The aim is to find which of 9 sheets that contain titanium has a work function of 5.5 eV, to within 0.1 eV. The work function is calculated for one candidate at a time with PBEsol in VASP. The mean nearest-neighbour distance of each candidate, known from earlier calculations, is listed below.

<table>
<tr><th>candidate</th><th>mean nearest-neighbour distance (Å)</th></tr>
<tr><td>TiMoSe4</td><td>2.5209</td></tr>
<tr><td>TiSnS4</td><td>2.4579</td></tr>
<tr><td>Zr3TiP2Te4</td><td>2.6630</td></tr>
<tr><td>ZrTiPTe2</td><td>2.6371</td></tr>
<tr><td>HfTiTe2Se2</td><td>2.6354</td></tr>
<tr><td>TiVO4</td><td>1.9346</td></tr>
<tr><td>HfTi2Se6</td><td>2.5590</td></tr>
<tr><td>TiWTe4</td><td>2.7247</td></tr>
<tr><td>ZrHf2TiTeSe7</td><td>2.6224</td></tr>
</table>

For sheets that contain titanium, previous results suggest that the work function is mostly smaller when the mean nearest-neighbour distance is larger, and the candidates are chosen with this in mind.

The search starts with ZrTiPTe2, which gives 5.0 eV.

The result falls short of the target, so a crystal with a smaller mean nearest-neighbour distance is needed. TiSnS4, with 2.4579 Å, gives 6.3 eV.

Drawing a straight line through the two latest results gives a mean nearest-neighbour distance of about 2.5682 Å. HfTi2Se6, with 2.5590 Å, is the nearest of those remaining and gives 5.3 eV.

The last two results, joined by a straight line, reach the target at a mean nearest-neighbour distance of approximately 2.5388 Å. The next candidate is therefore TiMoSe4 (2.5209 Å), giving 5.6 eV.

This crystal is therefore the one that was looked for, and no further candidates need checking.